Worked example: finding the shear strain between [001] and [010] at which Al2Ga2AsP3 (Amm2) reaches a chosen mean nearest-neighbour distance

Here is a search problem. For Al2Ga2AsP3 (Amm2), at which shear strain between [001] and [010] does the mean nearest-neighbour distance come to 2.3669 Å within 0.0010 Å? The runs use PBEsol in VASP. Keep in mind that results can be obtained for 0, +1.8, +3.6 and +5.4 % only, so those are the settings we can check.

Run one is at +5.4 % and yields 2.3578 Å. We began at one end of the range and got a value below the target. The search can only continue in one direction now. Trying +1.8 % gives 2.3691 Å. The results at +1.8 % and +5.4 % lie on either side of the target. A run at +3.6 %, between them, gives 2.3642 Å. No setting meets the target. The neighbouring settings +1.8 % and +3.6 % give results on either side of 2.3669 Å, yet both miss the tolerance. Of the two, +1.8 % comes closest with 2.3691 Å. Drawing a straight line between them, we would expect the target at about +2.6 %.